Which of the 12 crystals that contain selenium has a mean nearest-neighbour distance of 2.456 Å, within 0.020 Å? To answer this, candidates were calculated one after another with HISS+SOC in the unnamed code.

The candidates and their known mean atomic masses are listed in the table below.

```
candidate           mean atomic mass (u)
GeSe2 (I-42d)                         77
SiSeS (P4/mbm)                        46
GeSn2Te2Se2 (C2/m)                   103
SnSeS (P4/mbm)                        77
LiNbSe3 (R3c)                         67
Li2Ga2SeS3 (C2)                       41
CuBSe2 (I-42d)                        58
Zr3Te2Se (Cmcm)                      101
LiTaSe3 (R3c)                         85
ZnCu2GeSe4 (I-42m)                    73
GeSeS (P4/mbm)                        61
Zr6TeSe5 (P-62m)                      89
```

Among crystals that contain selenium, earlier results show that a higher mean atomic mass generally goes with a larger mean nearest-neighbour distance. This trend guided the choice of candidates.

1. The search started with SiSeS, yielding 2.412 Å.
2. Since the value was too low, CuBSe2 was calculated next, its mean atomic mass of 58 u being higher. The result was 2.152 Å.
3. The result for CuBSe2 moved away from the target, contrary to the rule of thumb, which indicates that the mean atomic mass is not the only factor. The search was nevertheless continued. To raise the value, a candidate with a higher mean atomic mass was selected. LiTaSe3, with 85 u, gave 2.463 Å.

As the value lies within the tolerance, this is the crystal sought, found after three runs.